**SiO2 (P4_2/mnm): the thickness of a film with (100) faces required for a specified band gap**

The question addressed here was at which thickness of a film with (100) faces the band gap of SiO2 (P4_2/mnm) would equal 8.170 eV to within 0.010 eV. It was answered with GLLB-SC calculations in GPAW. Before the properties were calculated, each structure had been relaxed at the PBE level. The grid of settings comprised 4.2, 6.4, 8.5 and 10.6 Å only.

At 4.2 Å, the initial calculation yielded 8.423 eV.
A value that was too high came from the first run, which used an extreme setting. The remaining settings all lay on one side, so 8.5 Å was taken next, with a result of 8.173 eV.
This lay close enough to the target of 8.170 eV, and the search stopped after two runs.